## A target formation energy among crystals that contain aluminium

I look for a formation energy of -0.38 eV/atom, within 0.02 eV/atom, among 9 crystals that contain aluminium. The calculations are done with PBEsol in VASP, one crystal at a time.

I start from the volume per atom of the candidates, which is known from earlier calculations:

```
candidate           volume per atom (Å³)
Y3AlGa3InN8 (C222)                 11.73
Cr4AlGaB4 (Cmmm)                    9.26
Al3SbAsP (C222_1)                  24.00
Al2GaPN2 (P3m1)                    13.61
Ti3AlC2 (P6_3/mmc)                 12.43
TiAl2 (Cmcm)                       15.83
AlInP2 (Cm)                        22.76
Al7GaP8 (Pm)                       20.43
AlGa2InSb4 (P-42m)                 30.19
```

Earlier results tell me that, for crystals that contain aluminium, the formation energy mostly follows the volume per atom. This guides which candidate I try next.

The first candidate is Cr4AlGaB4. It gives -0.44 eV/atom.

Since the value lies below the target, I choose a crystal with a larger volume per atom. This is Y3AlGa3InN8 (11.73 Å³), which gives -0.82 eV/atom.

The result for Y3AlGa3InN8 moved away from the target, against the rule of thumb, so the volume per atom is not all that matters. I carry on with the search. Since the value lies below the target, I choose a crystal with a larger volume per atom. This is AlInP2 (22.76 Å³), which gives -0.37 eV/atom.

This is close enough to the target of -0.38 eV/atom, so I stop here with this crystal after three runs.